## Which of the crystals that contain tin has the wanted effective electron mass

We search 11 crystals that contain tin for an effective electron mass of 0.09 mₑ, allowing 0.01 mₑ. The candidates are calculated one after another with PBEsol, using GPAW 26.7.0.

We begin from earlier calculations, which give the following band gap for the candidates.

| candidate | structure | band gap (eV) |
|---|---|---|
| Sn3N4 | I-43d | 0.3 |
| Mg4SiSnO8 | F-43m | 3.1 |
| GeSn3O8 | P2/m | 1.0 |
| SiGeSn2Se4S4 | C2 | 1.6 |
| Ge2SnS2O4 | P1 | 1.6 |
| SiSn3O8 | P3m1 | 1.9 |
| BaSrHfSnO6 | F-43m | 4.1 |
| K2GeSnCl6 | Pm | 2.7 |
| Zn2SiSnP4 | I-4 | 1.1 |
| SiSn3O8 | P3 | 2.3 |
| SiGeSnN4 | Cc | 1.5 |

The choice is guided by earlier results for crystals that contain tin, in which a larger band gap mostly comes with a larger effective electron mass. First, SiSn3O8 (P3) is calculated. The result is 0.48 mₑ. To bring the value down, we pick a crystal whose band gap is smaller: GeSn3O8, at 1.0 eV. The result is 0.19 mₑ. A straight line through the last two results puts the target at a band gap of about 0.6 eV. Among the remaining candidates, Sn3N4 comes nearest, with 0.3 eV, and gives 0.09 mₑ. This is the crystal we were looking for, so the search ends here.